This section finds the pressure at which RuPBr (P-6m2) has a lattice parameter a of 3.436 Å, within 0.005 Å. The runs use rVV10 in the unnamed plane-wave code. The calculations cover only the settings 0, 0.5, 1 and 1.5 GPa.

The search starts at 1 GPa. This gives 3.447 Å. So far the value is too high. It is known that pressure usually shortens the lattice parameters. The search therefore moves to 1.5 GPa, which gives 3.435 Å.

This meets the target of 3.436 Å within the tolerance. The search is complete. By interpolation between the runs, 3.436 Å itself would lie at about 1.458 GPa.